The pressure at which the maximum zone-centre phonon frequency without LO shift of Ga2PN (P-4m2) reaches 360.9 cm⁻¹ within 1.0 cm⁻¹ is sought. It is determined by MACE-MPA-0 calculations with MACE. The settings available for runs are limited to 0, 2, 4 and 8 GPa.

A first run is made at 0 GPa, giving 355.8 cm⁻¹.

The opening run at the outermost setting gave too low a value. The search was accordingly continued on the only side left, with 4 GPa, for which 361.3 cm⁻¹ was obtained.

The target of 360.9 cm⁻¹ is thus met within the tolerance, and the search is concluded after two runs.

An exact 360.9 cm⁻¹ would correspond to about 3.71 GPa, as interpolated between the runs.